The task is to determine the strain along [001] under uniaxial stress that brings the electronic permittivity of SiO2 (rutile) to 3.514, allowing a deviation of 0.005. Each run is a PBEsol calculation in Quantum ESPRESSO. Before the calculations, each structure was relaxed using PBE. Consider only -3, -1.5, 0, +1.5 and +3 %, since runs at any other setting are not possible here.

We begin at -3 % and obtain 3.464. At the outermost setting the value is too low. The remaining candidates all lie on one side, and the next is 0 %. This run gives 3.511. This meets the target of 3.514 within the tolerance. The search ends after two runs.